For Co2Cu3 (R-3m), the share of Co replaced by Ni is varied until the lattice parameter c reaches 31.49 Å within 0.01 Å. All runs use MACE-MPA-0 in MACE 0.3.16. Calculations can be performed at 0, 7.14, 12.5 and 25 % only.

The initial run is made at 7.14 % and gives 31.61 Å.
The value is above the target, and the direction is not yet known. A second run is made at 25 %, giving 31.50 Å.
The target of 31.49 Å is met within the tolerance after two runs.